Screening crystals of three elements for a given density

Among 13 crystals of three elements, one is sought whose density equals 5.73 g/cm³ to within 0.40 g/cm³. Calculations with LDA in VASP are made for a single candidate at a time. The candidates, with their previously known mean atomic masses, are these:

```
candidate         mean atomic mass (u)
Sc5P2N3 (R-3m)                   32.87
AlBN2 (P-4m2)                    16.45
ZrTiO4 (P2_1)                    33.85
Hf2CN (C2/m)                     95.75
ZrTiO4 (I-4m2)                   33.85
Al4Pt3Rh (R3)                    99.51
AlBP2 (R3m)                      24.93
TiAl2Ag (P3m1)                   52.43
ZrMo2N3 (P6_322)                 54.19
Al2CdS4 (spinel)                 42.09
SrClF (P4/nmm)                   47.36
Nb6AuIr (P-4m2)                 118.33
Cu3Au3Sb2 (Pmm2)                128.13
```

Earlier results for crystals of three elements show that those with a higher mean atomic mass mostly have a higher density, and this guides the choice of candidates.

First to be calculated is AlBN2, with a density of 3.45 g/cm³. The result lies below the target. The next choice, ZrTiO4 (P2_1), has a higher mean atomic mass of 33.85 u and gives 5.47 g/cm³. This is the crystal that was sought, and the search ends here.